**The lattice parameter b of B2PN (Cmm2) as a function of pressure**

At what pressure does the lattice parameter b of B2PN (Cmm2) reach 6.39 Å within 0.04 Å? Runs with PBE+D3(BJ) in Quantum ESPRESSO settle this. Calculations are available only at 0, 1.5, 3, 4.5 and 6 GPa, so the answer must be chosen from these settings.

At 0 GPa, the starting point, the result is 7.09 Å.

The value so far is too high. Since pressure usually shortens the lattice parameters, the next run uses 3 GPa, which gives 6.59 Å.

A straight line through the two latest results gives about 4.2 GPa for the target. The nearest available setting, 4.5 GPa, yields 6.39 Å.

This meets the target of 6.39 Å within the tolerance, and no further runs are needed.

A complete list of the runs, in the order they were made, appears in the table below.

```
pressure (GPa)  b (Å)
0                7.09
3                6.59
4.5              6.39
```